A work function of 4.6 eV, to within 0.1 eV, is wanted from among 11 films that contain titanium. The work function is worked out in VASP with r2SCAN, one crystal at a time.

The table lists the mean nearest-neighbour distance for each candidate, taken from earlier calculations.

| candidate | crystal structure | film | mean nearest-neighbour distance (Å) |
|---|---|---|---|
| TiVB4(10-11) | – | 8 Å, Ti at the surface | 1.88 |
| TiCu(001) | P4/nmm | 5.8 Å | 2.57 |
| ZrTi2N3(001) | Immm | 18.4 Å | 2.12 |
| ZrHf3Ti2N6(100) | C2/m | 14.1 Å | 2.15 |
| TiIrSi2(001) | P2_1/m | 18.1 Å | 2.42 |
| Ti2SiGe(100) | Pmn2_1 | 7.3 Å | 2.49 |
| TiNbRu2(110) | Heusler | 4.4 Å | 2.55 |
| Ti2VN3(001) | I4/mmm | 6.3 Å | 2.03 |
| TiAlRu2(110) | P4/mmm | 8.5 Å | 2.58 |
| TiW3(100) | C2/m | 4.5 Å | 2.59 |
| TiPdGe(10-10) | P-62m | 13.2 Å | 2.55 |

Earlier results suggest a rule for films that contain titanium. Those with a larger mean nearest-neighbour distance mostly show a larger work function, and the next candidate is picked accordingly.

1. First candidate: TiNbRu2(110). It gives 4.3 eV.
2. Too low. The next candidate should have a larger mean nearest-neighbour distance, so TiW3(100) (2.59 Å) is tried. It gives 4.7 eV.

That result meets the target of 4.6 eV, and the search stops after two runs.